This example asks at which share of In replaced by Zn the lattice parameter c of In2SbAs (P-4m2) equals 6.4494 Å, to within 0.0030 Å. We answer it by calculations in MACE with MACE-MPA-0. Calculations are available only at the following settings: 0, 6.25, 12.5 and 25 %.

The search begins at 12.5 %, where the result is 6.3965 Å. This lies below the target. To learn which way the value moves, we add a run at 0 %, and it gives 6.4473 Å. This is within the tolerance of the target, so the search ends here.